## Finding the right formation energy among crystals of four elements

To find which of 14 crystals of four elements has a formation energy of −2.35 eV/atom within 0.08 eV/atom, we run PBEsol calculations in VASP, one candidate at a time. The table below summarizes what earlier calculations give for the mean nearest-neighbour distance of each candidate.

| candidate | structure | mean nearest-neighbour distance (Å) |
|---|---|---|
| Hf2TiNbSe8 | Cmm2 | 2.5183 |
| Zn2Cd2TeS3 | R3m | 2.4268 |
| LiLu4AlSe8 | F-43m | 2.5401 |
| Mg2SiSnO6 | Cm | 1.8358 |
| LiSnBO4 | I-4 | 1.6186 |
| TaNbAs2O8 | Pm | 1.9050 |
| MgSc4ZnSe8 | F-43m | 2.5476 |
| Sr2PtTeO6 | C2/m | 2.0591 |
| GaIn3As3P | Pmm2 | 2.5154 |
| ZrTi2Nb3N6 | P3m1 | 2.1584 |
| HfSnPb2O6 | P4/m | 2.1774 |
| NbSi2BiO8 | I-4m2 | 1.7387 |
| ZrRu6Si3Ge3 | P-6m2 | 2.4687 |
| ScGaIn2O6 | P-6m2 | 2.0342 |

The choice is guided by earlier results for crystals of four elements: those whose mean nearest-neighbour distance is larger mostly have a formation energy that is higher. We begin with LiLu4AlSe8, whose formation energy comes out as −1.58 eV/atom. Too high, so a smaller mean nearest-neighbour distance is called for. The next choice is HfSnPb2O6, at 2.1774 Å, and it yields −2.08 eV/atom. A linear estimate through the two most recent results gives a mean nearest-neighbour distance of about 1.9815 Å. Of the candidates still available, ScGaIn2O6 lies nearest at 2.0342 Å, and its result is −2.20 eV/atom. A straight line through the last two results puts the target at a mean nearest-neighbour distance of about 1.8552 Å. Of the remaining candidates, Mg2SiSnO6 (1.8358 Å) comes closest, and it gives −2.40 eV/atom. It therefore matches the target of −2.35 eV/atom, and the search is complete.